### Looking through films that contain gallium for the right band gap

In this example we search 12 films that contain gallium for one with a band gap of 3.80 eV, within 0.06 eV. Each candidate's band gap is calculated in turn with r2SCAN in VASP 6.6.1. The table below lists the mean nearest-neighbour distance of each candidate, taken from earlier calculations.

| candidate | crystal structure | film | mean nearest-neighbour distance (Å) |
|---|---|---|---|
| GaP(11-20) | wurtzite | 7.7 Å | 2.32 |
| AlGa4As5(11-20) | R3m | 8.1 Å | 2.43 |
| AlGaAsP(11-20) | P3m1 | 3.9 Å | 2.33 |
| GaInSbP(11-20) | P3m1 | 8.4 Å | 2.49 |
| Al2GaAs3(100) | Imm2 | 12.1 Å | 2.44 |
| GaIn4As5(11-20) | R3m | 6.4 Å | 2.58 |
| GaSiO3(10-11) | P-31m | 10.1 Å | 1.76 |
| GaIn2Sb2As(11-20) | P3m1 | 4.4 Å | 2.61 |
| GaHgSbTe(11-20) | R3m | 8.9 Å | 2.67 |
| Ga4InP5(010) | Cm | 7.8 Å | 2.35 |
| GaInP2(11-20) | R3m | 6.0 Å | 2.39 |
| Al2Ga3Sb5(100) | Imm2 | 6.5 Å | 2.66 |

For films that contain gallium, earlier results suggest that the band gap is mostly smaller where the mean nearest-neighbour distance is larger. This is our guide in choosing the next candidate.

We start with AlGaAsP(11-20), whose band gap comes out as 2.26 eV. That falls short of the target, so we choose a candidate with a smaller mean nearest-neighbour distance, namely GaSiO3(10-11) at 1.76 Å. The calculation gives 3.77 eV. This is close enough, so this crystal is our answer after two runs.